This search looks for the biaxial strain in the (001) plane that brings the band gap of LiI (rock salt) to 4.129 eV. A deviation of up to 0.006 eV is accepted. All runs use PBEsol in PySCF 2.15.1. Runs were possible only at the settings -3, -2, -1 and 0 %.

A first calculation at 0 % returns 4.218 eV. Since the first setting lies at one end of the range, a result that is too high leaves only one side open. The search moves to −2 %. This run gives 4.131 eV. The result is within the tolerance. No further runs are needed.